This section searches 11 crystals of four elements for a formation energy of -1.7736 eV/atom ± 0.1000 eV/atom. Calculations use LDA in the unnamed plane-wave code, one candidate at a time. Table: mean nearest-neighbour distance per candidate, from earlier calculations.

| candidate | structure | mean nearest-neighbour distance (Å) |
|---|---|---|
| Cs2TaNbO6 | P4/mmm | 2.20 |
| TlCuSnN2 | P-4m2 | 2.26 |
| LaBiTe2O | P4/nmm | 2.70 |
| Sr2TaBiO6 | I4/m | 2.12 |
| LiTiPO5 | Pnma | 1.64 |
| Ti2TaPt3Rh6 | Pmm2 | 2.67 |
| Sc6GaInN8 | Immm | 2.19 |
| RbVCrO6 | Imma | 1.92 |
| Sn2TeSe2S | P3m1 | 2.75 |
| Zr3Hf3C2N2 | Pm | 2.23 |
| MnCoNi3Pt3 | P-4m2 | 2.54 |

Earlier results for crystals of four elements show that those with a larger mean nearest-neighbour distance mostly have a higher formation energy. This guides the choice of candidates. Candidate 1: Sr2TaBiO6, result -2.8381 eV/atom. Too low. Next candidate with a larger mean nearest-neighbour distance: MnCoNi3Pt3 (2.54 Å), result -0.0884 eV/atom. A straight line through the last two results puts the target at a mean nearest-neighbour distance of about 2.28 Å. Of the candidates left, TlCuSnN2 comes nearest, at 2.26 Å, and it gives 0.5801 eV/atom. With TlCuSnN2, the search moved away from the target, showing that mean nearest-neighbour distance is not all that counts. Since the value is above the target, Sc6GaInN8 is chosen for its smaller mean nearest-neighbour distance (2.19 Å). Result: -1.7098 eV/atom. The result matches -1.7736 eV/atom, so this crystal is the one sought. The search ends after four runs.